The question here was which of the 11 crystals that contain palladium reaches a minimum direct gap of 0.297 eV to within 0.060 eV. I used r2SCAN in VASP and calculated the candidates one after the other. Before these calculations, I had relaxed the crystal structures with PBEsol.

The table below lists the mean atomic mass of each candidate, which was already known.

```
candidate          mean atomic mass (u)
K2PdBr4 (P4/mmm)                   72.0
PdF4 (I4_1md)                      36.5
ZnPdP4 (Pc)                        49.3
Rb4PdPtC4 (C2/m)                   69.1
FePdAs2Se2 (P2_1)                  78.3
PdPtS2 (Pmm2)                      91.4
Na2PdH4 (I4/mmm)                   22.3
Na2Pd3Se4 (Fddd)                   75.7
Rb2Pd3Se4 (Fddd)                   89.6
K2PdO2 (Immm)                      43.3
Li2PdO2 (Immm)                     30.5
```

Earlier results for crystals that contain palladium show that those with a higher mean atomic mass mostly have a smaller minimum direct gap. I used this to guide my choice.

I started with Na2Pd3Se4, which gave 0.727 eV.

This was too high, so I chose a crystal with a higher mean atomic mass next: PdPtS2, whose mean atomic mass is 91.4 u. It gave 0.256 eV.

That meets the target of 0.297 eV within the tolerance, so this is the crystal I wanted, found after two runs.